It was to be found at which share of Pt replaced by Pd the lattice parameter b of PtSi (Pnma) comes to 3.5922 Å, within 0.0010 Å. For this, calculations were run with PET-OMAD-S in UPET. Runs can only be carried out at the following settings: 0, 6.25, 12.5 and 25 %.

A value of 3.5812 Å was obtained from the first run, at 25 %. Since the first run already used an extreme setting and its value came out too low, the search could only continue in one direction. The next run was made at 6.25 %, which gave 3.5994 Å. A straight line through the last two results gives about 13.7 % for the target. The nearest available setting is 12.5 %, which gave 3.5924 Å. This lies within the tolerance, and the search was stopped after three runs.